Here we search for the biaxial strain in the (001) plane that gives Mg2Sn2Te3S (Pmmm) a volume per atom of 28.41 Å³, within 0.08 Å³, using PBEsol in VASP 6.6.1. The choice is limited to 0, +1.5, +3 and +4.5 %, the only settings at which runs can be made.

The search begins at 0 %, which gives 26.74 Å³. The value is too low. Since stretching a crystal usually gives it more volume, the next setting to try is +3 %, which gives 27.79 Å³.

From the last two runs, a linear estimate puts the target at about +4.8 %. At +4.5 %, the nearest available setting, the result is 28.37 Å³. That is close enough to 28.41 Å³, so we stop.